## Finding the biaxial strain in the (0001) plane that gives WMoSe2S2 (P-6m2) the desired volume per atom

Calculations with PBE+D3(BJ) in GPAW were used to determine at which biaxial strain in the (0001) plane the volume per atom of WMoSe2S2 (P-6m2) comes to 17.5 Å³, within 0.1 Å³. Runs are available at -4.5, -3, -1.5 and 0 % and at no other settings, which means the setting in question can only be one of these.

At 0 %, the first value obtained is 18.5 Å³.

It is known that stretching a crystal usually gives it more volume. With the current value too high, this pointed the search toward −3 %, and the run there gave 17.6 Å³. Since the value is within the tolerance, the search ends at this run, having used two runs in total.